At which pressure does the density of AlNi (CsCl type) reach 6.139 g/cm³, within 0.020 g/cm³? I answered this with r2SCAN calculations in GPAW. Runs are possible at 0, 2.5, 5 and 10 GPa and at no other settings.

At 0 GPa the result is 6.043 g/cm³. The result so far is too low. Since pressure raises the density, I moved to 5 GPa, which gives 6.205 g/cm³. By a straight line through the two latest results the target lies at about 3.0 GPa. At 2.5 GPa, the closest available, I get 6.126 g/cm³. This meets the target of 6.139 g/cm³ within the tolerance, and I stopped after three runs.